## The maximum gap near the Fermi level of point defects in crystals that contain indium: a screening study

The search covers 11 point defects in crystals that contain indium, with a target maximum gap near the Fermi level of 1.00 eV and a tolerance of 0.05 eV. The maximum gap near the Fermi level of one candidate at a time is calculated with PBEsol in SIESTA.

Earlier calculations give the following values of distance to the site's neighbours for the candidates.

\begin{tabular}{lrrr}
\hline
candidate & crystal structure & defect & mean distance to neighbours (Å) \\
\hline
GaInP2 & P3m1 & Cd-doped, cell of 36 atoms & 2.532 \\
AlInAs2 & R3m & 7.14\% Sn & 2.695 \\
Ga3InP4 & P-43m & 6.25\% Si & 2.421 \\
ScAl2InS6 & R3 & 25\% Hg & 2.685 \\
In2O3 & R-3c & 12.5\% Sn & 2.158 \\
MgIn2S4 & I4\_1/amd & Si-doped, cell of 28 atoms & 2.416 \\
SrLiIn3P4 & P-43m & 8.33\% Cd & 2.623 \\
ScInCu2O4 & P2/m & Cd-doped, cell of 32 atoms & 2.291 \\
LiInTl2F6 & Fm-3m & Ge-doped, cell of 40 atoms & 1.853 \\
ScInN2 & R-3m & 25\% Zr, +1.2\% biaxial strain in the (0001) plane & 2.264 \\
Sc3In2N5 & C2/m & Ti-doped, cell of 30 atoms & 2.168 \\
\hline
\end{tabular}

In earlier results for point defects in crystals that contain indium, the maximum gap near the Fermi level is mostly smaller when the distance to the site's neighbours is larger. This relation is used to select the next candidate.

The calculation for ScInN2 with 25% Zr, chosen first, gives a maximum gap near the Fermi level of 1.70 eV. Since the value exceeds the target, a crystal with a larger distance to the site's neighbours is chosen next. This is Si-doped MgIn2S4, at 2.416 Å, which gives 1.09 eV. A straight line through the last two results puts the target at a distance to the site's neighbours of about 2.438 Å. Of the remaining candidates, Ga3InP4 with 6.25% Si comes nearest (2.421 Å) and gives 1.01 eV. The search ends here, since this crystal meets the target within the tolerance.